# Lattice parameter c of Hf2TiO6 (I4/mmm) and the pressure required for a given value

The task is to find the pressure at which Hf2TiO6 (I4/mmm) has a lattice parameter c of 14.81 Å, to within 0.01 Å. The answer is sought through PBEsol calculations in VASP 6.6.1. The available runs are limited to the settings 0, 4, 8 and 12 GPa.

The initial run is made at 0 GPa and gives 14.84 Å. Given that pressure usually shortens the lattice parameters, a value that is too high points towards 8 GPa. The run at that setting gives 14.71 Å. The target falls between the results at 0 GPa and 8 GPa. The setting 4 GPa lies between them, and there the result is 14.77 Å. Settings 0 GPa and 4 GPa, which are neighbours, give results either side of 14.81 Å, and neither lies within the tolerance, so no setting is found. The closest result is that of 0 GPa, namely 14.84 Å. A straight-line estimate puts the target at about 1.7 GPa.

Table of runs, in order of execution:

```
pressure (GPa)  c (Å)
0               14.84
8               14.71
4               14.77
```